## Uniaxial strain along z as a handle on the energy above the undeformed crystal of Pd (fcc)

Here's the question: at which uniaxial strain along z does the energy above the undeformed crystal of Pd (fcc) reach 4.2 meV/atom, to within 0.4 meV/atom? We answer it with r2SCAN calculations in the unnamed code. Our options for the calculation are +0.5, +1, +1.5, +2, +2.5 and +3 %. Any answer has to be one of these.

Starting with +0.5 %, the result is 0.2 meV/atom. We are too low at this point. The physics helps here: the energy rises as the crystal is deformed further. So we move to +1.5 %, and that gives 2.2 meV/atom. Since the step was in the right direction but too small, +2 % is next, and it gives 3.9 meV/atom. Here the result is inside the tolerance, and the search is done after three runs.